### Selecting a crystal by maximum zone-centre phonon frequency without LO shift from crystals that contain fluorine

This search looks for a crystal with a maximum zone-centre phonon frequency without LO shift of 1426.0 cm⁻¹, within 20.0 cm⁻¹, among 11 crystals that contain fluorine. Each candidate in turn gets a PBE calculation in the unnamed code. For each candidate, earlier calculations supply the mean nearest-neighbour distance, shown in the table that follows.

| candidate | mean nearest-neighbour distance (Å) |
|---|---|
| AlF3 (R-3c) | 1.824 |
| KCdCO3F (P-6m2) | 1.780 |
| SrCdPF (P4/nmm) | 2.617 |
| BaCdBiF (P4/nmm) | 2.878 |
| Sn2Pb2N3F3 (Pmmm) | 2.280 |
| Li2SnF6 (P-31m) | 2.019 |
| CoSnPF (P4/mmm) | 2.284 |
| BaF2 (Pnma) | 2.647 |
| GaF3 (R-3c) | 1.920 |
| Cu2SnF6 (P-31m) | 2.115 |
| CaClF (P4/nmm) | 2.574 |

Among crystals that contain fluorine, a larger mean nearest-neighbour distance mostly goes with a lower maximum zone-centre phonon frequency without LO shift, according to earlier results. The search uses this to choose among the candidates.

We start with Cu2SnF6, which gives 363.0 cm⁻¹. This is too low, so the next candidate has a smaller mean nearest-neighbour distance: KCdCO3F, at 1.780 Å. It gives 1414.5 cm⁻¹. This crystal matches the target of 1426.0 cm⁻¹, so no further candidate is needed.